Locating the pressure at which CuSn (NiAs type) reaches a target density

This section determines the pressure that gives CuSn (NiAs type) a density of 8.418 g/cm³, within 0.020 g/cm³, from PBEsol calculations in VASP 6.6.1. The available settings are limited to 0, 2, 4 and 6 GPa.

The search begins at 0 GPa, which gives 8.256 g/cm³. The current value is too low. Since pressure raises the density, the next run uses 4 GPa and gives 8.588 g/cm³. A straight line through the last two runs reaches the target at about 2.0 GPa. The nearest available setting is 2 GPa, which gives 8.428 g/cm³. This lies within the tolerance of the target, and the search ends here.